For ZrS2 (CdI2 type), we looked for the biaxial strain in the (0001) plane at which the mean nearest-neighbour distance was 2.545 Å, give or take 0.001 Å. We ran PBE+D3(BJ) in VASP 6.6.1 at one setting after another. We restricted ourselves to -2.4, -1.6, -0.8 and 0 %, because no calculations could be carried out at any other setting.

We began with a run at 0 %, which gave 2.557 Å.

At this point the value was too high. We knew that stretching a crystal usually moves its atoms apart, so we chose −0.8 % as the next setting, on the side that this pointed to. It gave 2.551 Å.

From the last two points, a straight line gave about −1.60 % for the target. The nearest available setting was −1.6 %. It gave 2.545 Å.

Since this was close enough to the target of 2.545 Å, no further runs were needed.